A screen of crystals with the Heusler structure by lattice parameter a

Our aim was to find a candidate among 10 crystals with the Heusler structure with a lattice parameter a within 0.060 Å of 6.984 Å. The calculations were done one crystal at a time in GPAW 26.7.0 with r2SCAN+D3(BJ).

The known mean atomic mass values of the candidates are these:

```
candidate  mean atomic mass (u)
LiMg2Hg                    64.0
LiMg2Ag                    40.9
Sr2AuAs                   111.8
Li2TlSb                    85.0
Li2CuAs                    38.1
Cd2AgAu                   132.4
Mg2AuAs                    80.1
Ca2AuAs                    88.0
Ba2AuAs                   136.6
Li2AuAs                    71.4
```

Earlier results for crystals with the Heusler structure show that those with a higher mean atomic mass mostly have a larger lattice parameter a. We used this to guide which candidate to try.

First we calculated LiMg2Hg: 6.684 Å. The value is below the target, so we picked Mg2AuAs, which has a higher mean atomic mass (80.1 u). Its result is 6.626 Å. This goes against the rule of thumb: Mg2AuAs takes us further from the target. Clearly the mean atomic mass does not decide everything, so we continued. Since the result falls short of the target, Ca2AuAs is chosen next for its higher mean atomic mass of 88.0 u. Its value is 7.177 Å. From a straight line through the last two results, the target lies at a mean atomic mass of about 85.2 u. The nearest candidate left is Li2TlSb, with 85.0 u, giving 6.967 Å. This crystal fits the target of 6.984 Å, and the search ends after four runs.